This search uses PBEsol in the unnamed code to find out at which biaxial strain in the (0001) plane the density of Ni3Pd4 (R-3m) comes to 10.717 g/cm³, within 0.020 g/cm³. Runs can be done only at 0, +1, +2 and +3 %, and at no other settings.

Run one is at 0 % and comes out at 10.987 g/cm³.

So far the result is too high, and stretching a crystal usually lowers its density. That points to +2 %, and the run there gives 10.724 g/cm³.

This result is within tolerance, and the search is done.